# A search over share of Ba replaced by Sr for the wanted maximum zone-centre vibration frequency of BaO (rock salt)

Which share of Ba replaced by Sr brings the maximum zone-centre vibration frequency of BaO (rock salt) to 233 cm⁻¹? We accept anything within 6 cm⁻¹. To find out, we run PBE in CP2K. The catch is that runs exist for 0, 25, 50, 75 and 100 % and for nothing in between.

At 75 %, the first run gives 308 cm⁻¹. That is too high. One run does not tell us which way to go, so we try 100 %. It gives 317 cm⁻¹. The value moved away from the target. We switch direction and run at 25 %. That gives 233 cm⁻¹. That meets the target. At 25 % the value is 233 cm⁻¹. It took three runs.

Below is the full list of runs. Each row is one run, in the order it was made.

| share replaced (%) | max. vibration at Γ (cm⁻¹) |
|---|---|
| 75 | 308 |
| 100 | 317 |
| 25 | 233 |